Computational search for a given minimum direct gap in crystals that contain phosphorus

The search concerns which of 12 crystals that contain phosphorus has a minimum direct gap of 5.522 eV to within 0.100 eV. Candidates are evaluated one by one using PBE in GPAW 26.7.0. Prior to these calculations, all structures were relaxed with PBEsol. The following table gives the mean atomic mass of each candidate, which is known in advance.

| candidate | structure | mean atomic mass (u) |
|---|---|---|
| AlGa3P4 | I-42m | 45.01 |
| MgBe2P2 | P-3m1 | 20.86 |
| BeSnP2 | I-42d | 47.42 |
| CaBe2P2 | P-3m1 | 24.01 |
| Al4AsP3 | P-43m | 34.47 |
| Ga8SbAs6P | Pmm2 | 72.50 |
| Ga7AsP6 | Cm | 53.49 |
| KInP2O7 | C2 | 29.81 |
| Zn2PI | P3m1 | 72.16 |
| P2O5 | Fdd2 | 20.28 |
| SrSnPCl | R3m | 68.19 |
| Al4GaP5 | I-4 | 33.25 |

The choice of candidates is guided by earlier results for crystals that contain phosphorus, in which those with a higher mean atomic mass mostly show a smaller minimum direct gap.

Calculation of the first candidate, AlGa3P4, gives 1.649 eV. The value falls short of the target, so a candidate with a lower mean atomic mass is chosen. For MgBe2P2 (20.86 u), 3.081 eV is obtained. Since this result is too low, a crystal with a lower mean atomic mass is selected next: P2O5, with 20.28 u, which gives 5.554 eV. This result is within the tolerance, so this crystal was identified as the one sought.